Goal: find the biaxial strain in the (001) plane at which InF3 (ReO3 type) has a band gap of 4.12 eV, within 0.03 eV. We use WC calculations in Elk 10.4.9. The structures used here come from an earlier relaxation with r2SCAN. The data set covers -3.6, -2.4, -1.2 and 0 % and no other settings.

First run: at 0 %, 3.77 eV. The first result, from an end setting, was too low. Settings on one side are all that is left. We try -1.2 % next. The result is 3.95 eV. By a straight line through the last two points, the target lies at about -2.3 %. Nearest setting: -2.4 %. Result: 4.12 eV. This is close enough to 4.12 eV. The search is complete.